The question addressed here is which share of In replaced by Al gives In2SbP (Cm) a lattice parameter c of 7.75 Å, to within 0.03 Å. Runs are carried out with PBE in VASP 6.6.1. The available runs are restricted to 0, 25, 50, 75 and 100 %.

At 25 %, the starting point, the result is 7.56 Å. Since the result falls short of the target and one run alone cannot indicate the direction, a second run at 50 % is made. This gives 7.42 Å. The last step went the wrong way, so the next run is at 0 %, on the other side. It gives 7.73 Å. That lies within tolerance of the target of 7.75 Å, and the search stops after three runs.